# Screening of crystals that contain gallium for a target value of minimum direct gap

For 16 crystals that contain gallium, the task is to find one whose minimum direct gap equals 2.748 eV within 0.090 eV, by calculating the minimum direct gap of single candidates in GPAW 26.7.0 with PBE. All structures were relaxed beforehand with PBEsol, and these geometries were kept for the present calculations. For guidance, the mean atomic mass of every candidate, known in advance, is tabulated below.

```
candidate    structure  mean atomic mass (u)
Ga2O3             Ia-3                 37.49
Ga2In2As3P        Fmm2                 78.10
AlGa2P3             Cc                 43.23
Ga5SbP4            I-4                 59.43
Al2Ga2Bi2S9       Pbam                 59.99
YGa2InN4          P2/m                 49.90
Al2Ga2AsP3        Amm2                 45.16
KGaTeS             R3m                 67.12
MgGa2O4            R3m                 32.54
Al2GaInN4          I-4                 36.82
GaAlP2              Cm                 39.66
AlGa2In3P6          C2                 58.06
Al3Ga2InP6          Cm                 43.42
AlGa2N3          I-4m2                 34.74
AlGaO3             R32                 28.94
YAlGa2P4            Pm                 47.40
```

In earlier results for crystals that contain gallium, the mean atomic mass and the minimum direct gap mostly move in opposite directions: a higher mean atomic mass goes with a smaller minimum direct gap. This trend is used in selecting the next candidate.

AlGa2P3 was calculated first and yielded 1.991 eV.

As the last result is too low, MgGa2O4, with a lower mean atomic mass (32.54 u), was calculated next and gave 2.702 eV.

The result lies within the tolerance, and the crystal is taken as the one that was looked for.